For ZrSe2 (CdI2 type), find the strain along [11-20] under uniaxial stress at which the density comes to 5.780 g/cm³ within 0.009 g/cm³. Each run is a calculation with PBE+D3(BJ) in VASP. Results can be obtained for -4.5, -3, -1.5 and 0 %, and for no other settings.

Run one is made at 0 % and gives 5.660 g/cm³.

The value so far is too low. Since stretching a crystal usually lowers its density, the next setting is -3 %, which gives 5.777 g/cm³.

Since this lies within the tolerance of the target value, no further runs are needed.